Setting the density of GaAl3N4 (P3m1) by adjusting the biaxial strain in the (0001) plane

The question here is at which biaxial strain in the (0001) plane the density of GaAl3N4 (P3m1) reaches 3.90 g/cm³, to within 0.01 g/cm³. We answer it with PBE calculations in GPAW. Only the settings -1.5, -1, -0.5 and 0 % are available for runs.

We start at -1.5 %, which gives 3.96 g/cm³.

So far the result is too high, and we know that stretching a crystal usually lowers its density. That points to -0.5 % as the next setting. It gives 3.90 g/cm³.

The result lies within the tolerance, which ends the search after two runs.